We want the pressure that brings the volume per atom of CsCl (CsCl type) to 33.823 Å³, give or take 0.500 Å³. Calculations with r2SCAN, run in GPAW, are used to find it. We can run at 0, 1.5, 3, 4.5 and 6 GPa and at no other settings.

Starting at 4.5 GPa, the result is 30.121 Å³. Current result too low. Physically, pressure lowers the volume per atom. That points towards 1.5 GPa, which returns 32.996 Å³. The last two runs, joined by a straight line, point to roughly 0.6 GPa. Running at 0 GPa, the nearest available, gives 35.267 Å³. Closing this one unmatched. 1.5 GPa is the closest result (32.996 Å³), but like its neighbour it sits outside the tolerance. Since 33.823 Å³ lies between the results for 0 GPa and 1.5 GPa, a straight-line estimate puts it at about 1.0 GPa.

For the record, every run described above, oldest first:

```
pressure (GPa)  volume per atom (Å³)
4.5                           30.121
1.5                           32.996
0                             35.267
```